We look for a crystal among 13 crystals that contain selenium whose electronic permittivity is 2.9, to within 0.2. Candidates are calculated one by one with PBEsol in VASP 6.6.1. The table below lists the band gap of each candidate, taken from earlier calculations.

| candidate | structure | band gap (eV) |
|---|---|---|
| HgAl2Se4 | I-4 | 1.45 |
| Cs2HgSe2 | Pbam | 1.86 |
| K2Li2SeS | Imma | 2.82 |
| Rb2Se | antifluorite | 1.81 |
| LiTaSe2 | P6_3/mmc | 0.63 |
| Li2HSeCl | Imma | 3.09 |
| Sr4SeS3 | Pm-3m | 2.20 |
| Na3CaBiSe4 | P-43m | 1.92 |
| BeSe | wurtzite | 3.08 |
| CuAg2Se3C3N3 | Cm | 1.66 |
| ScCuSeS | Pmm2 | 1.11 |
| ZnAl2Se4 | I-4 | 2.20 |
| NaYSe2 | R-3m | 1.71 |

In earlier results for crystals that contain selenium, the electronic permittivity was mostly lower when the band gap was larger. The next candidate is chosen with this in mind.

We start with ScCuSeS. Its electronic permittivity is 8.9. The value is too high, which points to a larger band gap. The next choice, K2Li2SeS at 2.82 eV, yields 3.9. The result lies above the target, so the search moves to a larger band gap. Li2HSeCl, at 3.09 eV, gives 3.0. The search therefore ends with this crystal.